The mean nearest-neighbour distance of SnSiO4 (Pmmm) should come to 1.8490 Å, within 0.0020 Å. The pressure that achieves this is sought with r2SCAN in VASP 6.6.1. The available settings are 0, 5, 10 and 20 GPa, and nothing in between can be run.

At 0 GPa, the first result is 1.8738 Å.

Because pressure usually brings the atoms closer together, a value that is too high calls for a move toward 10 GPa. There the result is 1.8500 Å. That is within the tolerance of the target, so the search ends.